Using PBEsol in Quantum ESPRESSO 7.5, we calculate the ionisation energy of 13 films with (100) faces one at a time until one comes to 8.03 eV, within 0.10 eV.

The table below gives the band gap for each candidate, as obtained in earlier calculations.

| candidate | crystal structure | film | band gap (eV) |
|---|---|---|---|
| Ga2InP3(100) | Imm2 | 7.9 Å | 1.195 |
| ZrO2(100) | C2/m | 19.0 Å | 4.305 |
| TiO2(100) | Pbcn | 4.5 Å | 3.110 |
| InHO2(100) | Pmn2_1 | 8.2 Å | 1.586 |
| BaSrZr2O6(100) | I-42m | 11.6 Å | 3.502 |
| Li2GeO3(100) | Cmc2_1 | 14.4 Å | 3.735 |
| Cs2NbCuSe4(100) | Fddd | 5.7 Å | 0.233 |
| ZrBN2Cl(100) | I-4m2 | 5.9 Å | 1.833 |
| YOF(100) | P4/nmm | 5.7 Å | 3.393 |
| Cd5Te4Se(100) | I-4m2 | 9.1 Å | 1.296 |
| CaCdF4(100) | C2/m | 6.2 Å | 4.396 |
| Sc3Ga2N5(100) | C2/m | 18.0 Å | 0.907 |
| Sc2GeTe2Se2(100) | Imm2 | 14.0 Å | 0.269 |

Within films with (100) faces, earlier results show the band gaps and ionisation energies mostly rising together, with a larger band gap usually meaning a higher ionisation energy. This is what guides our choice. BaSrZr2O6(100) goes first, with an ionisation energy of 5.86 eV. To bring the result up, we choose CaCdF4(100), whose band gap is larger at 4.396 eV. The calculation gives 8.05 eV. This crystal meets the target of 8.03 eV within the tolerance, which ends the search after two runs.